This memo reports a search for the biaxial strain in the (0001) plane at which SiC (wurtzite) has a volume per atom of 10.650 Å³, to within 0.020 Å³. All runs use PET-OMat-S in UPET. Only the following settings can be checked: -0.8, 0, +0.8 and +1.6 %.

A first calculation at −0.8 % returns 10.347 Å³.

The value so far is too low. Since stretching a crystal usually gives it more volume, the next run moves to +0.8 %, which gives 10.659 Å³.

That is within tolerance of the target, so the search stops here.

Between the runs, interpolation puts exactly 10.650 Å³ at about +0.754 %.